Here we look for a biaxial strain in the (010) plane that brings the density of AlCu (P2_1/m) to 5.502 g/cm³. The tolerance is 0.010 g/cm³. The runs use PBEsol in VASP 6.6.1. Pick from -2, -1, 0, +1 and +2 %. Those are the only settings we can run.

The first try is at 0 %, and it gives 5.571 g/cm³. With the value too high, we look to what we know: stretching a crystal usually lowers its density. This points to +2 %, which gives 5.448 g/cm³. A straight line through the last two points meets the target at roughly +1.1 %. So we try +1 % next. The result is 5.506 g/cm³. Good, that is within the tolerance. No more runs are needed.